Finding a crystal with a chosen electron affinity among films with (001) faces

Among 13 films with (001) faces, a crystal is sought whose electron affinity is 0.8 eV, within 0.1 eV. Each candidate is calculated in turn with PBEsol, using GPAW 26.7.0. The table below lists the band gap for each candidate, taken from earlier calculations.

| candidate | crystal structure | film | band gap (eV) |
|---|---|---|---|
| K2MgH2F2(001) | I4/mmm | 6.6 Å | 3.5 |
| SrCuO2(001) | Cmcm | 7.8 Å | 0.6 |
| NaBr(001) | rock salt | 8.9 Å | 4.3 |
| Sr2PdO3(001) | Immm | 6.4 Å | 0.2 |
| Al2SiO5(001) | Cmcm | 9.1 Å | 5.1 |
| SrH2(001) | – | 14 Å, H at the surface | 2.9 |
| Sn(001) | diamond | 11.4 Å, H-capped | 0.5 |
| HfGeO4(001) | P2/c | 4.9 Å | 2.6 |
| NaH(001) | rock salt | 12.0 Å | 3.3 |
| Mg3Zn2O5(001) | Immm | 15.0 Å | 1.3 |
| In3Au2I5(001) | – | 12 Å, Au at the surface | 1.1 |
| In2O3(001) | C2/c | 10.6 Å | 1.4 |
| SnF2(001) | P2_12_12_1 | 16.3 Å | 3.3 |

Among films with (001) faces, a larger band gap has in earlier results mostly gone with a smaller electron affinity. The search makes use of this.

The calculation for SrH2(001), the first candidate, gives an electron affinity of 1.3 eV.

The value lies above the target. The next candidate has a larger band gap: K2MgH2F2(001), at 3.5 eV, which gives 0.8 eV.

This crystal is the one sought, and the search ends here.